Screening crystals of space group Cm by longitudinal speed of sound

We calculate the longitudinal speed of sound of 14 crystals of space group Cm with PET-MAD-S 1.6 in UPET 0.3.1, one candidate at a time, until one comes within 0.10 km/s of 5.27 km/s.

Here is the mean nearest-neighbour distance for each candidate, as found in earlier calculations.

| candidate | mean nearest-neighbour distance (Å) |
|---|---|
| Sc3GaIn2N6 | 2.06 |
| In5As2P3 | 2.57 |
| Ga2In4As3P3 | 2.50 |
| Ge4Sn4Te7Se | 2.84 |
| CdHg4Te4S | 2.73 |
| RbKCu6S4 | 2.44 |
| Si7GeSn4 | 2.45 |
| Cu5TeS4 | 2.26 |
| LuTa2AlSe8 | 2.44 |
| AlGa5As3P2N | 2.25 |
| Mg3Zn6Cd3Se8S4 | 2.43 |
| Al2GaAu3Te6 | 2.64 |
| Ta5NbN3 | 2.15 |
| AlGaIn4Sb6 | 2.75 |

For crystals of space group Cm, earlier calculations suggest that as mean nearest-neighbour distance rises, longitudinal speed of sound tends to fall. The choice of the next candidate follows this trend.

Our first calculation is for RbKCu6S4, with a result of 3.97 km/s. We need to go up, so we try Ta5NbN3, whose mean nearest-neighbour distance of 2.15 Å is smaller. The calculation gives 5.18 km/s. This is the crystal we were looking for, and the search ends here.